# Screening crystals of space group F-43m for a target band gap

Which of these 12 crystals of space group F-43m has a band gap of 1.35 eV, within 0.20 eV? The band gap is calculated with SCAN in VASP, one candidate at a time. All calculations start from structures that had already been relaxed with PBEsol. To guide the choice, the mean atomic mass is known for all candidates:

```
candidate	mean atomic mass (u)
MgZnAl4S8	32
MgZnAl4Se8	59
SrCaTaFeO6	46
TiSiO4	23
ZrSiO4	31
GaCdAgPt	121
CaRuPbBiO6	65
MnCoAgGe	74
LiAlAgAu	85
ZrAlFe4	57
CsNaGeCl6	49
NaInPtPb	135
```

As a guide, earlier results show that crystals of space group F-43m with a higher mean atomic mass mostly have a smaller band gap.

First up is ZrAlFe4, with a result of 0.00 eV.

Too low. Moving to a lower mean atomic mass, the next choice is ZrSiO4 (31 u), which yields 5.38 eV.

From a straight line through the last two points, the target corresponds to a mean atomic mass of roughly 50 u. Among the remaining crystals, CsNaGeCl6 with 49 u comes closest. It gives 1.93 eV.

After three runs, the search ends without a match. The results so far and the rule that guided the search point to a mean atomic mass between 49 u and 57 u, but none of the untried candidates falls in that range. The closest result was that of CsNaGeCl6, at 1.93 eV.